I want to find the biaxial strain in its plane at which SnS2 (single layer) has an electron affinity of 5.31 eV, within 0.01 eV. For this I use r2SCAN in GPAW. Runs are possible at 0, +1.5, +3 and +4.5 %, and at no other settings.

Starting at 0 %, I find 5.15 eV. Since the first run sat at the edge of the range and fell short, I can only move in one direction. I take +1.5 % and obtain 5.24 eV. A straight line through the last two runs reaches the target at about +2.7 %. The nearest setting available is +3 %, which gives 5.31 eV. The result lies within the tolerance of the target, so I am done after three runs.